The aim is to identify which of 12 crystals that contain lead has a maximum zone-centre phonon frequency without LO shift of 133 cm⁻¹, within 20 cm⁻¹. The maximum zone-centre phonon frequency without LO shift is calculated for one candidate at a time with PBEsol in VASP. Earlier calculations provide the volume per atom for every candidate, as shown below.

```
candidate             volume per atom (Å³)
CdSnPb2Se4 (R3m)                      26.3
Si3Pb (P-4m2)                         24.1
BaMg2Pb (P4/mmm)                      31.1
NiPbC (half-Heusler)                  15.2
PbClF (P4/nmm)                        19.8
Sn4PbS5 (I4/mmm)                      24.0
CaPbS2 (R-3m)                         24.2
Si3PbC4 (Amm2)                        12.1
MoSnPbO6 (P312)                       14.3
Li4PbSe2I2 (P4/mmm)                   27.0
PbSe (zinc blende)                    39.1
TiPbBi2O6 (R3)                        14.9
```

The choice of candidates is guided by earlier results for crystals that contain lead, in which a larger volume per atom mostly goes with a lower maximum zone-centre phonon frequency without LO shift.

A first calculation for BaMg2Pb gave a maximum zone-centre phonon frequency without LO shift of 195 cm⁻¹. Since the value was above the target, PbSe was tried next, with a larger volume per atom of 39.1 Å³. The result was 124 cm⁻¹. The value falls within the tolerance, so the search was stopped at this crystal.